At which pressure does the Grüneisen parameter of ScS (rock salt) come to 1.717, within 0.009? I tried to answer this with PBEsol calculations in VASP 6.6.1. Only the following settings could be computed: 0, 2.5, 5 and 7.5 GPa.

My first run, at 0 GPa, gives 1.837. At the edge of the available range, the first setting gives a value above the target. The search is thus restricted to one side. Setting 2.5 GPa is tried next and yields 1.765. By a straight line through the last two points, the target should lie around 4.2 GPa. At 5 GPa, the nearest setting, the result is 1.712. That result lies within the tolerance, so three runs were all it took.

The table below lists every run I have just described, in the order in which I carried them out.

| pressure (GPa) | Grüneisen parameter at 300 K |
|---|---|
| 0 | 1.837 |
| 2.5 | 1.765 |
| 5 | 1.712 |